**Tuning the strain normal to the plane of Na6AsPSe4S4 (P1) by biaxial strain in the (001) plane**

For Na6AsPSe4S4 (P1), the question is which biaxial strain in the (001) plane gives a strain normal to the plane of -0.821 % within 0.090 %. Each run is a PBEsol calculation in VASP 6.6.1. The answer is limited to the computed settings, which are -1, -0.5, +0.5 and +1 %.

The first run, at -0.5 %, gives 0.426 %. The current result is too high, and a crystal that is stretched in a plane usually gets thinner across it. The search therefore moves to +1 %. This gives -0.798 %. This satisfies the tolerance. No more settings are tried.